### Pressure needed for a chosen change in volume per atom in W3MoO12 (P4mm)

We look for the pressure at which W3MoO12 (P4mm) has a change in volume per atom of -4.48 %, within 0.30 %. The runs use PBEsol in GPAW. The available settings are 4, 8, 12 and 16 GPa. No other settings can be run.

Starting at 4 GPa yields -2.39 %.
After a first run at the end of the range that came out too high, only one direction is left. 12 GPa gives -6.08 %.
A straight line through the last two points gives about 8.5 GPa. The nearest available setting is 8 GPa. It yields -4.35 %.
The value is close enough. The search ends after three runs.

The runs appear below in the order in which they were done.

| pressure (GPa) | change in volume (%) |
|---|---|
| 4 | -2.39 |
| 12 | -6.08 |
| 8 | -4.35 |